The aim here is to find the biaxial strain in the (0001) plane at which the minimum direct gap of Si3Ge2Sn (P3m1) comes to 0.428 eV, within 0.008 eV. Each step is an r2SCAN calculation run in GPAW 26.7.0. Since calculations could be done at -0.5, 0, +0.5 and +1 % only, the question must be answered among these values.

The first run, at 0 %, gives 0.476 eV. Too high so far. Since one run alone does not show which way to go, a second one follows at +1 %, yielding 0.369 eV. From a straight line through the two latest points, the target should lie at roughly +0.45 %. A run at +0.5 %, the nearest setting to this, yields 0.422 eV. This is within the tolerance, so the search ends here.